## Search among crystals of three elements for a target maximum zone-centre phonon frequency without LO shift

Among 9 crystals of three elements, one with a maximum zone-centre phonon frequency without LO shift of 149.7 cm⁻¹, within 30.0 cm⁻¹, was sought. Each candidate was calculated in turn with MACE-MPA-0 in MACE.

The table below gives the known mean atomic mass of each candidate.

| candidate | mean atomic mass (u) |
|---|---|
| Mn2ZnNi3 (P4/mmm) | 59 |
| Si2TeO3 (C2) | 39 |
| Pb3PN (Pm-3m) | 133 |
| V2MnSi (Heusler) | 46 |
| WTeO6 (Cmmm) | 51 |
| Fe2CoRh (Heusler) | 68 |
| MoSiGe (Cmcm) | 66 |
| HfNbSi (Pnma) | 100 |
| ZnCdSe2 (R3m) | 84 |

Earlier results for crystals of three elements showed that those with a higher mean atomic mass mostly had a lower maximum zone-centre phonon frequency without LO shift. This guided the choice of candidates. First, WTeO6 was calculated, giving 921.4 cm⁻¹. Since the value was too high, Pb3PN was calculated next, as its mean atomic mass of 133 u was higher. The result was 79.3 cm⁻¹. The result was below the target, and the next candidate was chosen with a lower mean atomic mass. This was HfNbSi (100 u), which gave 356.8 cm⁻¹. No crystal was found. Over three runs, the computed values, together with the search rule, narrowed the expected mean atomic mass to the range from 100 u to 133 u. No untried candidate lay in this range. The closest computed value was 79.3 cm⁻¹, for Pb3PN.